### The strain along [100] under uniaxial stress at which YScAl2N4 (Pmm2) reaches a target band gap

The aim here is to find the strain along [100] under uniaxial stress that gives YScAl2N4 (Pmm2) a band gap of 0.665 eV within 0.006 eV. All calculations were done with PBEsol in SIESTA. Only -4.5, -3, -1.5 and 0 % can be used as settings.

Starting at 0 %, I obtain 0.706 eV.
First run: an extreme setting, and the value is too high. There is nothing further out in that direction, so the search moves the other way. -1.5 % gives 0.666 eV.
The value is within the tolerance, so the search was complete after two runs.